Calculations with rev-vdW-DF2 in CP2K are used to find which of 13 crystals that contain boron has a shear modulus of 41.60 GPa to within 7.00 GPa, treating one candidate at a time.

Earlier calculations provide the mean nearest-neighbour distance for every candidate. These values are given in the following table.

```
candidate,structure,mean nearest-neighbour distance (Å)
MoB2,P6/mmm,1.9684
TaB2,P6/mmm,1.9983
InBSbN,P3m1,1.9124
BN,zinc blende,1.5694
BAs,zinc blende,2.0828
B2Te5,I4/m,2.4257
In2BP3,I-4m2,2.3306
NbB2,P6/mmm,2.0085
BSb,zinc blende,2.2894
BP,wurtzite,1.9637
BP,zinc blende,1.9633
B3AsP2,Imm2,1.9792
YB2,P6/mmm,2.1694
```

Earlier results show a trend for crystals that contain boron: those with a larger mean nearest-neighbour distance mostly have a lower shear modulus. Candidates are chosen with this in mind.

1. The first calculation concerns B3AsP2. Its shear modulus comes out at 149.15 GPa.
2. Since the value exceeds the target, the next candidate should have a larger mean nearest-neighbour distance. The calculation for BSb, whose mean nearest-neighbour distance is 2.2894 Å, gives 84.34 GPa.
3. As the value is too high, a candidate with a larger mean nearest-neighbour distance is selected, namely B2Te5, with 2.4257 Å. Its result is 25.50 GPa.
4. On a linear estimate from the last two results, the target corresponds to a mean nearest-neighbour distance of about 2.3884 Å. The nearest remaining candidate is In2BP3, with 2.3306 Å. It gives 37.11 GPa.

The crystal thus meets the target of 41.60 GPa, and the search concludes.